Among 12 crystals of three elements, the task is to find a crystal whose minimum direct gap is 2.092 eV to within 0.100 eV. The minimum direct gap is calculated with HSE06@PBE, in GPAW, candidate by candidate. Structures come from an earlier relaxation with rev-vdW-DF2. Each candidate's mean atomic mass is known in advance:

| candidate | structure | mean atomic mass (u) |
|---|---|---|
| GaAlN2 | C2/m | 31.18 |
| Pb2SeS | R-3m | 131.36 |
| GaInSe2 | P3m1 | 85.62 |
| SrSnF4 | P4/nmm | 47.05 |
| AlB3As4 | Pmm2 | 44.89 |
| AlB3N4 | C2/m | 14.43 |
| Zr2SeS3 | P3m1 | 59.60 |
| MgSnSe2 | P4mm | 75.24 |
| InPO3 | R3m | 38.76 |
| ZnSn7Se8 | Cm | 95.51 |
| MgSn3O4 | Amm2 | 55.55 |
| CdSn3S4 | C2/m | 74.60 |

Among crystals of three elements, a higher mean atomic mass has mostly gone with a smaller minimum direct gap in earlier results. The choice follows this. A first calculation, for Pb2SeS, gives 0.723 eV. As the value is below the target, ZnSn7Se8 is chosen next for its lower mean atomic mass of 95.51 u. It yields 0.720 eV. Against the rule of thumb, ZnSn7Se8 lands further from the target. The mean atomic mass alone does not decide the outcome, and the search goes on. As the value is below the target, Zr2SeS3 is chosen next for its lower mean atomic mass of 59.60 u. It yields 2.110 eV. The search ends with this crystal, which meets the target after three runs.